Calculations with PBEsol in Quantum ESPRESSO were used to find the share of Au replaced by Rh at which Au (fcc) attains a longitudinal speed of sound of 5.2 km/s, within 0.2 km/s. Results can be obtained at 0, 25, 75 and 100 %, and at no other settings.

The calculation at 0 %, the first of the series, gave 3.3 km/s.

Since the first run, at the outermost setting, gave too low a value, only one direction was left open. Accordingly, 25 % was examined next, and 3.7 km/s was obtained.

Since the last step approached the target without reaching it, the setting was moved further, to 75 %, yielding 5.1 km/s.

As this falls within the tolerance, no further settings were examined.